This memo tracks a search: for MgZnO2 (Pmn2_1), what strain along [010] under uniaxial stress brings the volume per atom to 12.91 Å³ within 0.01 Å³? Each run uses PBE in GPAW 26.7.0. We can run the calculations at 0, +1, +2 and +3 % and at no other settings.

First up is 0 %, giving 12.81 Å³. So far the result is too low. We know that stretching a crystal usually gives it more volume, so that points to +1 % as the next setting. It gives 12.85 Å³.

Right direction, not enough distance. The next run is further on, at +2 %, and gives 12.88 Å³. The straight line through the two most recent runs hits the target around +3.0 %. At +3 %, the nearest available setting, we get 12.91 Å³. Good enough: it is inside the tolerance band around 12.91 Å³, so no further runs are needed.